The search looks among 12 crystals of three elements for one with a density of 3.7 g/cm³, within 0.2 g/cm³. Candidates are calculated one by one with PBEsol in VASP.

Below, each candidate is listed with its known mean atomic mass.

| candidate | structure | mean atomic mass (u) |
|---|---|---|
| CuSbS2 | Pnma | 62 |
| KCoO2 | P4/nmm | 33 |
| InAg2Au | F222 | 132 |
| CuPdP | P-62m | 67 |
| NaZrAl4 | Pm | 37 |
| Zn3SnO4 | P3m1 | 47 |
| KMgCl3 | cubic perovskite | 34 |
| ZrSeS | P2_13 | 67 |
| CrSnO4 | Cmmm | 39 |
| Ga4As3P | Amm2 | 67 |
| Cs3CdCl5 | I4/mcm | 76 |
| AlCuRh2 | Pmm2 | 74 |

For crystals of three elements, earlier results link the mean atomic mass to the density: where the mean atomic mass is higher, the density is mostly higher. The choice of candidates follows this.

For CuPdP, the first candidate, the density comes out as 8.4 g/cm³.

The target lies below this value, so KCoO2, at a lower mean atomic mass of 33 u, is calculated next: 3.9 g/cm³.

This crystal satisfies the target, and no further candidates are needed.